For Al3Ga2InAs6 (Cm), we look for the share of As replaced by P at which the volume per atom comes to 22.18 Å³, within 0.10 Å³. Each run is a calculation with PET-OMat-S in UPET. Calculations are available only at the following settings: 0, 16.7, 66.7, 83.3 and 100 %.

A first run at 100 % yields 21.73 Å³. Since the first run already sat at one end of the range of settings and its value was too low, the remaining candidates all lie on one side of it. Of these, 83.3 % comes next, and it gives 22.18 Å³. The search therefore ends after two runs, since the result is within the tolerance.